For Bi6Te3Se4S2 (P-1), the goal is a lattice parameter a of 7.173 Å within 0.004 Å, and HSE06+D3 calculations in VASP are used to find the share of Bi replaced by Sb that achieves it. Only the settings 0, 33.3, 50, 83.3 and 100 % were available for the calculations, and any answer must be drawn from them.

We begin at 0 %, which yields 7.261 Å. With the first run at a limit of the range and its value too high, the search could move in one direction only. It turned next to 33.3 %, and the result was 7.185 Å. The previous step moved toward the target without reaching it, so we continue to 83.3 %, which yields 7.111 Å. The target lies between the results at 33.3 % and 83.3 %, so the next run is at 50 %, between the two. It gives 7.164 Å. Between 33.3 % and 50 %, two neighbouring settings, the result crosses 7.173 Å, but neither value is close enough to count. The best available is 50 %, which gives 7.164 Å. Interpolating linearly between the two suggests that the target would be met at about 43 %.